### Among crystals of space group P6_3/mmc: a crystal with a target mean nearest-neighbour distance

Among 11 crystals of space group P6_3/mmc, the one with a mean nearest-neighbour distance of 3.087 Å, within 0.040 Å, is sought. The mean nearest-neighbour distance is calculated for one candidate at a time, with MACE-MPA-0 in MACE 0.3.16. Known values of mean atomic mass are given for all candidates in the following table.

| candidate | mean atomic mass (u) |
|---|---|
| MnAlPt | 92.33 |
| NiMoP2 | 54.15 |
| LuAlO3 | 49.99 |
| Li3Ag | 32.17 |
| MnFeGe | 61.14 |
| Sb2CS | 71.90 |
| AlW3C2 | 100.42 |
| LiH | 3.97 |
| GdTlHg | 187.41 |
| Hf2InN | 121.45 |
| YFeO3 | 38.55 |

Earlier results are available for crystals of space group P6_3/mmc. They show that those with a higher mean atomic mass mostly have a larger mean nearest-neighbour distance, and the candidates are chosen accordingly. First, YFeO3 is calculated. The result is 2.045 Å. The result is too low. A higher mean atomic mass is therefore sought. GdTlHg is chosen (187.41 u), and it gives 3.095 Å. The search ends with GdTlHg. Its result, 3.095 Å, meets the target of 3.087 Å. The total is two runs.